## Biaxial strain in the (0001) plane as a handle on the density of GaAlAs2 (P3m1)

At which biaxial strain in the (0001) plane does the density of GaAlAs2 (P3m1) reach 4.321 g/cm³, to within 0.009 g/cm³? We answer this with PET-OMat-S calculations in UPET 0.3.1. We can run the calculations at -2.4, -1.6, -0.8 and 0 %, and at no other settings.

Our first run is at -2.4 %. It yields 4.495 g/cm³.
The value so far is too high. Since stretching a crystal usually lowers its density, the next run uses -1.6 %, which gives 4.438 g/cm³.
A linear estimate from the last two runs puts the target near +0.04 %. We run at 0 %, the closest setting available, and get 4.324 g/cm³.
This is within the tolerance, so the search ends here.